## Finding the share of Zn replaced by Mg that gives Zn2SiGeN4 (P2_1) a chosen volume per atom

Using PBEsol in VASP 6.6.1, we search for the share of Zn replaced by Mg at which the volume per atom of Zn2SiGeN4 (P2_1) comes to 11.18 Å³, allowing a deviation of 0.02 Å³. The calculations cover only the settings 0, 25, 50, 75 and 100 %.

We start the search at 50 %, which gives 10.99 Å³. We are below the target but cannot yet tell which way to move, so we calculate at 75 % as well. This gives 11.09 Å³. A straight line through the last two runs reaches the target at about 98 %. The nearest available setting is 100 %, and it gives 11.19 Å³. Here the result reaches the target of 11.18 Å³ within the tolerance, and the search ends.